The target is a change in volume per atom of -4.4 %, within 0.2 %, among 11 boron-doped crystals. Each candidate is calculated in turn with GFN1-xTB, using tblite. Below, the distance to the site's neighbours of each candidate is given as found in earlier calculations.

```
candidate	crystal structure	defect	mean distance to neighbours (Å)
Si5Ge6Sn	Pmm2	B-doped, cell of 24 atoms	2.2171
SiGe6	R3m	B-doped, cell of 42 atoms	2.2389
TiN	rock salt	B-doped, cell of 32 atoms	2.1241
Si4SnC5	R3m	B-doped, cell of 40 atoms	1.9725
Si5Sn	P3m1	B-doped, cell of 36 atoms	2.2412
Si3Ge6Sn	Cm	B-doped, cell of 30 atoms	2.1577
Si3Ge2Sn	P3m1	B-doped, cell of 24 atoms	2.2017
Si4PbC5	P3m1	B-doped, cell of 30 atoms	2.0264
Ge	P6_3/mmc	B-doped, cell of 32 atoms	2.2523
C	diamond	B-doped, cell of 32 atoms	1.5891
SiSn	R3m	B-doped, cell of 30 atoms	2.2622
```

Among boron-doped crystals, a larger distance to the site's neighbours has mostly gone with a smaller change in volume per atom in earlier results, and the search uses this to choose.

B-doped TiN comes first. Its change in volume per atom is 1.4 %. With the result too high, B-doped SiSn is chosen for its larger distance to the site's neighbours of 2.2622 Å. It returns -4.5 %. This crystal matches the target of -4.4 % and is the one that was looked for. The search ends after two runs.